### Finding the wanted formation energy among crystals of four elements

Using PBEsol in Quantum ESPRESSO, we calculate the formation energy of 13 crystals of four elements one at a time until one lies within 0.030 eV/atom of −0.886 eV/atom.

For each candidate the mean nearest-neighbour distance is already known from previous calculations, as shown below.

```json
[
  {"candidate": "Hf3Ti2Nb2C7", "structure": "Imm2", "mean nearest-neighbour distance (Å)": 2.213},
  {"candidate": "NaPtRhBi", "structure": "F-43m", "mean nearest-neighbour distance (Å)": 2.844},
  {"candidate": "ZnPb2SeS2", "structure": "I-4m2", "mean nearest-neighbour distance (Å)": 2.605},
  {"candidate": "FeNiW4B4", "structure": "C2/m", "mean nearest-neighbour distance (Å)": 2.088},
  {"candidate": "Zr2TiPtSi4", "structure": "Pm", "mean nearest-neighbour distance (Å)": 2.531},
  {"candidate": "Sr2VAlO6", "structure": "P4/mmm", "mean nearest-neighbour distance (Å)": 2.018},
  {"candidate": "Ta4Nb2C3N3", "structure": "P-62m", "mean nearest-neighbour distance (Å)": 2.225},
  {"candidate": "AlGa5As3P3", "structure": "Pmm2", "mean nearest-neighbour distance (Å)": 2.398},
  {"candidate": "Ta2WCN2", "structure": "P3m1", "mean nearest-neighbour distance (Å)": 2.191},
  {"candidate": "V3Ag2TeS6", "structure": "P-62m", "mean nearest-neighbour distance (Å)": 2.372},
  {"candidate": "AlGaIn2As4", "structure": "P3m1", "mean nearest-neighbour distance (Å)": 2.517},
  {"candidate": "Ga3SbAsP", "structure": "Imm2", "mean nearest-neighbour distance (Å)": 2.456},
  {"candidate": "Sc6In2CN", "structure": "Fm-3m", "mean nearest-neighbour distance (Å)": 2.409}
]
```

Within crystals of four elements, earlier results show that the formation energy is mostly higher when the mean nearest-neighbour distance is larger. Candidates are chosen with this in mind. We start with Zr2TiPtSi4 and obtain a formation energy of −0.758 eV/atom. The result exceeds the target. We pick a crystal with a smaller mean nearest-neighbour distance, AlGaIn2As4 at 2.517 Å, and obtain −0.251 eV/atom. AlGaIn2As4 does not follow the rule of thumb: its result lies further from the target. Other factors besides the mean nearest-neighbour distance matter, so we continue. We need a lower value and therefore a smaller mean nearest-neighbour distance. The next candidate, V3Ag2TeS6 (2.372 Å), yields −0.825 eV/atom. The value is too high. Ta4Nb2C3N3, with a smaller mean nearest-neighbour distance of 2.225 Å, comes next and gives −0.842 eV/atom. Since the value is above the target, the next choice is Hf3Ti2Nb2C7, whose mean nearest-neighbour distance is smaller at 2.213 Å. The result is −0.879 eV/atom. This crystal meets the target of −0.886 eV/atom, and the search stops here.